## Finding a target Debye temperature among crystals that contain lithium

Which of the 11 crystals that contain lithium reaches a Debye temperature of 702 K, within 20 K? The candidates are calculated in turn with vdW-DF-C09, using SIESTA. For each candidate, the mean nearest-neighbour distance has already been calculated. These values are collected in the following table.

| candidate | mean nearest-neighbour distance (Å) |
|---|---|
| Li2SiTe3 (Imm2) | 2.589 |
| LiGaGe (half-Heusler) | 2.603 |
| LiMg2Ga (Heusler) | 2.881 |
| LiMg2Zn (Heusler) | 2.841 |
| Li2ZnSnS4 (I-42m) | 2.379 |
| Li2SbPO6 (R-3) | 1.797 |
| LiMg2Ag (Heusler) | 2.863 |
| LiZnP (half-Heusler) | 2.475 |
| Li2VSbO6 (R-3) | 1.901 |
| LiZnN (half-Heusler) | 2.111 |
| Li2Se (antifluorite) | 2.600 |

In earlier results for crystals that contain lithium, the mean nearest-neighbour distance and the Debye temperature mostly move in opposite directions: a larger mean nearest-neighbour distance goes with a lower Debye temperature. This is used to select the next candidate.

The search opens with LiGaGe. Its Debye temperature is 362 K. This is too low, so a crystal with a smaller mean nearest-neighbour distance is chosen next: Li2SbPO6, with a mean nearest-neighbour distance of 1.797 Å. It gives 735 K. A linear estimate from the last two results suggests a mean nearest-neighbour distance of about 1.868 Å. The closest remaining candidate is Li2VSbO6, at 1.901 Å, which yields 692 K. The result falls within the tolerance, and the search among the crystals stops here after three runs.